This page records a search among 9 crystals of space group P-3m1 that contain antimony for a shear modulus of 30 GPa (tolerance 1 GPa). Each candidate was calculated individually with PET-OMAD-S as implemented in UPET. The mean nearest-neighbour distance of each candidate is known from earlier calculations and is listed in the table below.

```
candidate	mean nearest-neighbour distance (Å)
Ge3SnSb4	2.89
CuPdSb2	2.67
CaCd2Sb2	2.93
GeSn3Sb4	2.99
CuAuSb2	2.69
SrCd2Sb2	2.96
CuPtSb2	2.67
Nb2BiSbS4	2.54
CaMg2Sb2	2.91
```

Within crystals of space group P-3m1 that contain antimony, the mean nearest-neighbour distance and the shear modulus have mostly moved in opposite directions in earlier results, those with a larger mean nearest-neighbour distance having a lower shear modulus. The next candidate is chosen accordingly.

The first candidate is GeSn3Sb4, whose shear modulus comes out as 24 GPa.

The value lies below the target. CaMg2Sb2, whose mean nearest-neighbour distance is smaller at 2.91 Å, is therefore calculated next and gives 27 GPa.

To raise the result, a candidate with a smaller mean nearest-neighbour distance is needed. Ge3SnSb4, at 2.89 Å, gives 22 GPa.

Contrary to the rule of thumb, the result for Ge3SnSb4 moved away from the target, so the mean nearest-neighbour distance is evidently not the only factor. The search continues. The next candidate is CuPdSb2, selected for its smaller mean nearest-neighbour distance of 2.67 Å, since the previous value was too low. Its result is 30 GPa.

Since the value is within the tolerance, this crystal is identified as the one sought, and no further candidates need to be examined.